The biaxial strain in the (001) plane is varied until the mean nearest-neighbour distance of SiGe5N8 (Pm) equals 1.8045 Å to within 0.0010 Å. Each run is a calculation with r2SCAN in VASP. Calculations are available only at the following settings: -1.5, -0.75, 0, +0.75 and +1.5 %.

At +1.5 %, the starting point, the calculation returns 1.8145 Å. At this stage the result is too high. It is known that stretching a crystal usually moves its atoms apart. The search therefore moves to +0.75 %, where the calculated value is 1.8095 Å.

On a linear estimate from the last two runs, the target lies near 0.00 %. The closest setting available is 0 %, and the result there is 1.8045 Å. This value agrees with the target of 1.8045 Å within the tolerance, so no further run is required.